Search over thickness of a film with (110) faces for a target band gap in AlN (rock salt)

Calculations with PBE in Quantum ESPRESSO 7.5 were used to determine at which thickness of a film with (110) faces the band gap of AlN (rock salt) comes to 0.727 eV, within 0.060 eV. Runs are available at 4.3, 7.2, 10.1 and 12.9 Å and at no other settings, which means the setting in question can only be one of these.

At 10.1 Å, the first value obtained is 1.030 eV.

Being too high, this value calls for a second run to settle the direction, made at 4.3 Å and giving 0.000 eV.

The target now lies between the results at 4.3 Å and 10.1 Å, so the next run is made at 7.2 Å, between the two, and gives 0.699 eV.

Since the value is within the tolerance, the search ends at this run, having used three runs in total.